Matching a wanted mean nearest-neighbour distance for SiC (zinc blende) by adjusting the share of C replaced by Ge

Question: at which share of C replaced by Ge does the mean nearest-neighbour distance of SiC (zinc blende) reach 1.89 Å, within 0.03 Å? We answer it with calculations using LDA in CP2K 2026.2. The available settings are 0, 25, 50, 75 and 100 %. There are no runs at any other setting.

First run, at 25 %: 1.97 Å. Too high, and one run alone gives no direction. At 75 % the result is 2.13 Å. The result moved away from the target. So we try 0 % instead, on the opposite side: 1.87 Å. This lies within the tolerance of the target, and the search is done. If we interpolate between runs, the value 1.89 Å falls at about 5.0 %.